### Matching a desired minimum direct gap within crystals that contain tungsten

Among 10 crystals that contain tungsten, we seek one with a minimum direct gap of 1.34 eV to within 0.03 eV, calculating the minimum direct gap with r2SCAN+rVV10 in the unnamed plane-wave code for one candidate at a time.

Previously computed values of the formation energy are collected for all candidates in the following table.

| candidate | formation energy (eV/atom) |
|---|---|
| W3Te5O (Cm) | −0.307 |
| WMoSe2S2 (P-6m2) | −0.861 |
| W4Te5S3 (Cm) | −0.390 |
| ZnWO4 (I4_1/a) | −2.058 |
| WMoSe2S2 (P3m1) | −0.846 |
| WO2 (R3m) | −2.094 |
| W3MoTe8 (P-6m2) | −0.139 |
| WSeS (P3m1) | −0.792 |
| WTe2 (R3m) | −0.078 |
| WMoS4 (P-6m2) | −1.032 |

Previous results for crystals that contain tungsten reveal an inverse correlation: those with a higher formation energy mostly exhibit a smaller minimum direct gap. This informs the order of evaluation.

The search starts with WMoSe2S2 (P3m1), yielding 1.05 eV.

As this falls short of the target, a crystal with a lower formation energy is chosen next: WMoS4, with −1.032 eV/atom, which gives 1.58 eV.

A straight line through the last two results places the target at a formation energy of about −0.948 eV/atom. Of the remaining candidates, WMoSe2S2 (P-6m2) (−0.861 eV/atom) comes closest and gives 1.17 eV.

On the basis of the results obtained and the rule guiding the search, the sought crystal is expected to have a formation energy between −1.032 eV/atom and −0.861 eV/atom. None of the remaining untested candidates falls within this interval, and the search therefore ends without a match after three runs. The closest result was obtained for WMoSe2S2 (P-6m2), at 1.17 eV.